The search is for a crystal among 13 single layers that contain tellurium whose electron affinity is 3.86 eV within 0.05 eV. Calculations with LDA in SIESTA 5.4.2 are done for one candidate at a time. Earlier calculations provide band gap for all candidates, as summarised below.

| candidate | band gap (eV) |
|---|---|
| BaSb2Te4 | 0.860 |
| Sc2Te3 | 0.365 |
| Zr3TeSeS4 | 0.446 |
| Sc2TeSe2 | 0.916 |
| InTe | 1.726 |
| Sb4Te5Se | 0.605 |
| Cr2SiGeTe6 | 0.218 |
| In2Te5 | 1.080 |
| GeSnBi4Te8 | 0.685 |
| BaBi2Te4 | 1.160 |
| GeTe | 0.670 |
| GaTe | 1.631 |
| BiSbTeSe2 | 0.872 |

The choice was guided by a trend seen in earlier results for single layers that contain tellurium: a larger band gap mostly comes with a smaller electron affinity.

The first candidate is Cr2SiGeTe6, for which an electron affinity of 4.85 eV is obtained. To bring the result down, In2Te5 was tried, having a larger band gap of 1.080 eV. It gives 4.02 eV. From a straight line through the two most recent results, a band gap of about 1.246 eV is expected to meet the target. BaBi2Te4, with 1.160 eV, is nearest among those left and yields 4.67 eV. Contrary to the rule of thumb, BaBi2Te4 moved the result away from the target. Band gap alone does not decide the outcome, and the search goes on. As the result is above the target, InTe was chosen next for its larger band gap (1.726 eV). This gives 3.82 eV. The search therefore stops here, since this is the crystal that was sought.